Question: which of 8 crystals with the antifluorite structure has a minimum optical phonon frequency of 79.08 cm⁻¹, within 8.00 cm⁻¹? We calculate the minimum optical phonon frequency with r2SCAN in GPAW, one candidate at a time.

Earlier calculations give the mean nearest-neighbour distance for each candidate, as follows.

\begin{tabular}{lr}
\hline
candidate & mean nearest-neighbour distance (Å) \\
\hline
Zn2Sn & 2.75 \\
Ag2Pb & 2.88 \\
Be2Si & 2.29 \\
Al2Ni & 2.44 \\
Mg2Si & 2.74 \\
Zn2Si & 2.53 \\
Zn2Ge & 2.58 \\
Ba2Si & 3.47 \\
\hline
\end{tabular}

In earlier results for crystals with the antifluorite structure, mean nearest-neighbour distance and minimum optical phonon frequency mostly move in opposite directions: a larger mean nearest-neighbour distance, a lower minimum optical phonon frequency. That tells us where to look. We start with Zn2Ge, which gives 127.61 cm⁻¹. The result is above the target, so we move to a larger mean nearest-neighbour distance. Mg2Si has 2.74 Å and gives 264.02 cm⁻¹. The rule of thumb fails for Mg2Si: its result moves away from the target. The mean nearest-neighbour distance is not the whole story, and we keep going. Since that is too high, we pick a crystal with a larger mean nearest-neighbour distance, namely Ba2Si at 3.47 Å. It gives 77.18 cm⁻¹. That settles it. This crystal is the one looked for.